At which biaxial strain in the (10-10) plane does the density of AlIn3O6 (R3) come to 6.66 g/cm³, within 0.02 g/cm³? We answer this with calculations using PBE in VASP. Calculations were possible only at -2.4, -1.2, 0, +1.2 and +2.4 %.

Starting with 0 %, we get 6.48 g/cm³. The value so far is too low. Since stretching a crystal usually lowers its density, the next setting should lie on the side that corrects this, so we try −1.2 %, which gives 6.58 g/cm³. A straight line through the last two runs reaches the target at about −2.2 %. The nearest available setting is −2.4 %, which gives 6.67 g/cm³. With this result inside the tolerance, we can stop the search.